Which of 9 crystals of space group F-43m has a band gap of 1.29 eV, to within 0.06 eV? To answer this, the band gap is calculated candidate by candidate with PBE+D3(BJ), using SIESTA 5.4.2. Earlier calculations provide the mean nearest-neighbour distance for every candidate, and these values are collected in the table below.

| candidate | mean nearest-neighbour distance (Å) |
|---|---|
| KAgGeF6 | 2.049 |
| AlInAs2 | 2.524 |
| BaNaSrClO6 | 1.994 |
| KAgSnF6 | 2.190 |
| AlInP2 | 2.427 |
| KAgSiF6 | 1.944 |
| ZnIn4HgS8 | 2.507 |
| InAlSb2 | 2.725 |
| AlInBi2 | 2.815 |

Among crystals of space group F-43m, a larger mean nearest-neighbour distance has in earlier results mostly gone together with a smaller band gap. The search uses this to decide which candidate to try. We begin with InAlSb2, and the calculation gives 0.52 eV. This is too low, so the next candidate should have a smaller mean nearest-neighbour distance. We choose ZnIn4HgS8, whose mean nearest-neighbour distance is 2.507 Å, and obtain 0.95 eV. From the last two results on a straight line, the target lies at about 2.335 Å in mean nearest-neighbour distance. The run on AlInP2 (2.427 Å) gives 1.26 eV. This lies within the tolerance around the target of 1.29 eV, so this crystal is the one sought, found after three runs.